The aim is to find the biaxial strain in the (010) plane at which Ti2N2O (Cmc2_1) has a strain normal to the plane of 1.421 %, to within 0.200 %. The runs use PBEsol in VASP 6.6.1. Only the settings -1.5, -0.75, +0.75 and +1.5 % are available, so the search is limited to these values.

The first run, at +0.75 %, gives −1.151 %. Our value is too low, and a crystal that is stretched in a plane usually gets thinner across it. The search therefore moves to −1.5 %, where we get 2.032 %.

Following a straight line through the two latest results, the target should lie near −1.07 %. The run at −0.75 %, the nearest setting, gives 1.062 %. We end the search without a match. The neighbouring settings −1.5 % and −0.75 % bracket the target of 1.421 %, yet both miss the tolerance. −0.75 % comes closest, giving 1.062 %, and a linear estimate puts the target at about −1.03 %.